### Identifying a crystal with a prescribed band gap among crystals of space group P6_3/mmc

We searched among 10 crystals of space group P6_3/mmc for one with a band gap of 1.306 eV, within 0.090 eV, calculating the band gap with HSEsol in VASP 6.6.1 for one candidate at a time. The crystal structures used in these calculations had been relaxed beforehand with r2SCAN.

Each candidate's mean atomic mass was known beforehand and is given in the table below.

```
candidate,mean atomic mass (u)
NaLiSe2,47
NaSb,72
Na3Bi,69
Si,28
Ti3Ga,53
NaBeAs,36
NaLiO2,15
NaLiTe2,71
NaLiS2,24
ScAl3C3,23
```

Among crystals of space group P6_3/mmc, earlier results indicate that a higher mean atomic mass is mostly accompanied by a smaller band gap. This relation was used to select the next candidate. The initial calculation, for NaLiS2, gives 2.369 eV. As the value lies above the target, the search continued with NaBeAs, which has a higher mean atomic mass of 36 u and gives 2.010 eV. This is above the target, so we turned to a crystal with a higher mean atomic mass, namely NaLiSe2 (47 u), which gives 1.257 eV. Its value matches the target of 1.306 eV within the tolerance, so this is the crystal that was sought.